The target is a lattice parameter a of 7.80 Å for Si3Ge3N8 (Pm), to within 0.03 Å. Runs with PET-MAD-S 1.6 in UPET at different values of the share of Ge replaced by Zr are used to locate it. The calculations are restricted to the following settings: 0, 33.3, 66.7 and 100 %.

Starting at 100 %, we obtain 8.33 Å. With the first run at the extreme setting and its value too high, there is no room to move outward. The search proceeds with 66.7 % and obtains 7.99 Å. A straight line through the last two runs reaches the target at about 48 %. The nearest available setting is 33.3 %, which gives 7.98 Å. The last step went the right way but not far enough, so the next run is at 0 %, further on. It gives 7.79 Å. This lies within the tolerance, which completes the search.